The task is to find which of 9 crystals that contain calcium has an effective electron mass of 0.219 mₑ, within 0.020 mₑ. We shall calculate the effective electron mass with LDA in CP2K, taking one candidate after another. Here is the band gap of each candidate, as found in earlier calculations.

```json
[
  {"candidate": "CaMg2Sb2 (P-3m1)", "band gap (eV)": 0.770},
  {"candidate": "CaHgSO (P6_3mc)", "band gap (eV)": 0.691},
  {"candidate": "Rb2Ca2SbAs (P4mm)", "band gap (eV)": 1.525},
  {"candidate": "Ca2AsCl (P3m1)", "band gap (eV)": 1.595},
  {"candidate": "CaAlAsO (P6_3mc)", "band gap (eV)": 2.087},
  {"candidate": "CaMgAlAgS4 (I-4)", "band gap (eV)": 2.051},
  {"candidate": "Ca2IBr3 (P-6m2)", "band gap (eV)": 3.156},
  {"candidate": "CaMg5N4 (C2)", "band gap (eV)": 1.139},
  {"candidate": "CaMgSiCO6 (R3)", "band gap (eV)": 4.255}
]
```

In earlier results for crystals that contain calcium, the band gap and the effective electron mass mostly rise together, with a larger band gap going with a larger effective electron mass. This tells us which candidate to pick. Our first calculation is for CaAlAsO, and it gives 0.304 mₑ. The result is above the target, so the next candidate should have a smaller band gap. We choose Ca2AsCl, with 1.595 eV, and get 0.311 mₑ. With Ca2AsCl, we have moved away from the target despite the rule of thumb. The band gap alone does not decide the result, and we carry on searching. We are above the target, so we go to CaMg5N4, whose band gap is smaller at 1.139 eV. This gives 0.169 mₑ. Using a linear estimate from the last two results, the target should lie at a band gap of about 1.300 eV. The nearest candidate left is Rb2Ca2SbAs, at 1.525 eV, which gives 0.225 mₑ. That falls within the tolerance, so the search among the crystals is complete.